Biaxial strain in the (001) plane required for a target density in PbO (P4/nmm)

Calculations with PBE+D3(BJ) in GPAW determine the biaxial strain in the (001) plane at which PbO (P4/nmm) has a density of 9.27 g/cm³, to within 0.01 g/cm³. The available settings are limited to -1.5, -1, -0.5 and 0 %.

Starting at 0 %, the calculation gives 9.21 g/cm³. Current result: too low. Because stretching a crystal usually lowers its density, the search moves to −0.5 %. Result: 9.24 g/cm³. The last two runs, joined by a straight line, put the target near −1.00 %. The run at −1 %, the closest setting available, gives 9.27 g/cm³. The result lies within tolerance. Total: three runs.